**Tuning the lattice parameter a of ZnO (P4_2/mnm) by share of Zn replaced by Mg**

Calculations (PBE, VASP) are used to find at which share of Zn replaced by Mg the lattice parameter a of ZnO (P4_2/mnm) equals 5.567 Å, to within 0.003 Å. Runs are possible only at the following settings: 0, 25, 50, 75 and 100 %.

Starting at 100 %, a value of 5.558 Å is found.

Since the first run, at the outermost setting, came out too low, the search is confined to the settings on one side of it. The next run, at 50 %, gave 5.575 Å.

The linear estimate is about 74 %. Nearest setting: 75 %. Result: 5.566 Å.

This is within the tolerance, and the search ends.